### The pressure at which KNa2CuO2 (I4mm) reaches a given mean nearest-neighbour distance

Let us ask at what pressure the mean nearest-neighbour distance of KNa2CuO2 (I4mm) equals 2.093 Å, allowing a tolerance of 0.004 Å. The answer comes from calculations with PET-OMat-S+D3(BJ), made in UPET. We are restricted to the settings 0, 4, 8 and 12 GPa, since these are the only ones for which calculations can be run.

At 0 GPa, the starting point, the result is 2.112 Å.

It helps here to recall that pressure usually brings the atoms closer together. The value obtained so far is too high, so the next run uses 8 GPa, on the side this indicates, and yields 2.063 Å.

The last two runs, joined by a straight line, point to roughly 3.1 GPa. At 4 GPa, the nearest available setting, the result is 2.095 Å.

That is within the tolerance, and the search stops here.